Which biaxial strain in the (001) plane gives the wanted mean nearest-neighbour distance for LaAlO3 (cubic perovskite)

This search looks for the biaxial strain in the (001) plane that gives LaAlO3 (cubic perovskite) a mean nearest-neighbour distance of 2.0378 Å. The tolerance is 0.0020 Å. Each run uses PBEsol in Quantum ESPRESSO. Only -1.5, -0.75, 0, +0.75 and +1.5 % can be used. Other settings are not available for runs.

The first run is at 0 %. It gives 2.0442 Å. So far the result is too high. Since stretching a crystal usually moves its atoms apart, the search moves to -1.5 %. That run gives 2.0234 Å. A linear estimate from the last two runs points to about -0.46 %. The closest setting that can be used is -0.75 %. The result there is 2.0337 Å. The search ends without a match. The results for -0.75 % and 0 % bracket 2.0378 Å. No setting lies between them. Neither is close enough. The best is -0.75 %, which gives 2.0337 Å. A line through both results crosses the target near -0.46 %.